# A target band gap among crystals of space group R3m that contain oxygen

This search asks which of 10 crystals of space group R3m that contain oxygen reaches a band gap of 0.89 eV, within 0.10 eV. We use r2SCAN+rVV10 in VASP 6.6.1 and calculate one candidate at a time. The structures themselves come from an earlier relaxation with PBE+D3(BJ), not from the method used for the properties. For each candidate we already know the mean atomic mass, as the following table shows.

| candidate | mean atomic mass (u) |
|---|---|
| RbNaCl2O8 | 26 |
| RbNaI2O8 | 41 |
| TaMo2SbO11 | 45 |
| TaVMo2O11 | 40 |
| Sc2TeSeO | 62 |
| TaNbMo2O11 | 43 |
| TaVWMoO11 | 46 |
| AlGaO3 | 29 |
| TaVW2O11 | 52 |
| Y2TeSeO | 80 |

To choose among the candidates, we relied on a trend seen in earlier results for crystals of space group R3m that contain oxygen: a higher mean atomic mass mostly goes with a smaller band gap. Our first choice is AlGaO3, with a calculated band gap of 2.44 eV. This is too high, so we next take a crystal with a higher mean atomic mass: Sc2TeSeO, whose mean atomic mass is 62 u. It gives 0.00 eV. Drawing a straight line through the last two results, we expect the target near a mean atomic mass of 50 u. The closest remaining candidate is TaVW2O11 (52 u), which yields 1.56 eV. After three runs, the search ends without a match. The results so far and the rule that guided the search indicate that the crystal we want should have a mean atomic mass between 52 u and 62 u. None of the candidates left untried falls in that range, however. The closest result came from TaVW2O11, at 1.56 eV.